# Screening of crystals of space group R-3m that contain nitrogen for a target volume per atom

Calculations with PBE in Quantum ESPRESSO are used to find, among 11 crystals of space group R-3m that contain nitrogen, a crystal whose volume per atom equals 14.388 Å³ to within 0.200 Å³. Only one candidate is calculated at a time.

The candidates are listed below together with their mean atomic masses, which are known in advance.

```
candidate  mean atomic mass (u)
Sc7GaN8                   31.03
ZrTi6N7                   34.03
MgIn2N2                   56.39
ZrHf4N5                   87.52
ZrRuN2                    55.08
SrHfN2                    73.53
Sc6GaN7                   31.25
Al3NO3                    20.42
Sc5Al2N7                  26.91
Y3InN4                    54.70
MgTl2N2                   92.22
```

Earlier results for crystals of space group R-3m that contain nitrogen show that those with a higher mean atomic mass mostly have a larger volume per atom. This was used to guide the choice of candidates.

The calculation for Al3NO3, chosen as the first candidate, gives 9.375 Å³.

With the result below the target, SrHfN2 is selected next for its higher mean atomic mass of 73.53 u. This yields 14.505 Å³.

As this value lies within the tolerance of the target, the search among the crystals was concluded with this candidate.